The aim is to find the biaxial strain in the (11-20) plane at which the volume per atom of AlBP2 (P3m1) equals 15.888 Å³, within a tolerance of 0.020 Å³. The calculations use PBE in VASP 6.6.1. The set of settings at which calculations were possible is limited to -1, -0.5, 0, +0.5 and +1 %.

The first calculation, at 0 %, gives 16.124 Å³. The search has so far produced a value that is too high. As stretching a crystal usually gives it more volume, the next run is made at -0.5 %, which returns 16.002 Å³. A straight line through the preceding two runs meets the target at approximately -0.97 %. Since -1 % is the nearest setting available, the calculation is made there, giving 15.881 Å³. This lies within the tolerance around the target of 15.888 Å³, and the search ends after three runs.

The runs described above are collected in the following table, in the order in which they were carried out.

| strain (%) | volume per atom (Å³) |
|---|---|
| 0 | 16.124 |
| -0.5 | 16.002 |
| -1 | 15.881 |